Which of 10 point defects in crystals that contain aluminium has a substitution energy of −0.81 eV, within 0.06 eV? The substitution energy is calculated for one candidate at a time, with PBEsol in VASP. Values of the change in volume per atom from earlier calculations are available for all candidates and are listed below.

| candidate | crystal structure | defect | change in volume (%) |
|---|---|---|---|
| AlNi | CsCl type | Ga-doped, cell of 32 atoms | 0.07 |
| AlCuO2 | P6_3/mmc | S-doped, cell of 32 atoms | 4.49 |
| AlGaInN3 | P3m1 | Cd-doped, cell of 36 atoms | −0.35 |
| Al3Ag | Cmmm | Pb-doped, cell of 32 atoms | 2.77 |
| TiTaAl6 | Cmmm | Sn-doped, cell of 32 atoms | 1.36 |
| Al4Ag | P-6m2 | Si-doped, cell of 40 atoms | −0.42 |
| AlMoB | Cmcm | Sn-doped, cell of 30 atoms | 1.75 |
| Lu2Al8Co | P4/mmm | Ti-doped, cell of 33 atoms | −1.89 |
| AlFe3 | Fm-3m | Si-doped, cell of 32 atoms | −0.80 |
| AlIn2SbP2 | P3m1 | Se-doped, cell of 24 atoms | 1.82 |

For point defects in crystals that contain aluminium, earlier results indicate that a larger change in volume per atom mostly goes with a higher substitution energy, and the choice of candidates is guided by this. The search opens with Sn-doped TiTaAl6. Its substitution energy is 0.81 eV. This is too high, so a crystal with a smaller change in volume per atom is chosen next: Si-doped AlFe3, with a change in volume per atom of −0.80 %. It gives −0.81 eV. This agrees with the target of −0.81 eV within the tolerance, which identifies the crystal sought after two runs.